Biaxial strain in the (0001) plane as a handle on the density of Fe3PO7 (R3m)

Using PBE in GPAW, we vary the biaxial strain in the (0001) plane for Fe3PO7 (R3m) until its density comes to 3.75 g/cm³, within 0.01 g/cm³. Only the settings -2.4, -1.2, 0, +1.2 and +2.4 % are available for runs.

The first run, at -2.4 %, gives 3.90 g/cm³. The value so far is too high. Since stretching a crystal usually lowers its density, the next run uses 0 %, which gives 3.81 g/cm³.

A linear estimate from the last two runs puts the target near +1.6 %. We run at +1.2 %, the closest setting available, and get 3.76 g/cm³. The result lies within the tolerance, and the search is done after three runs.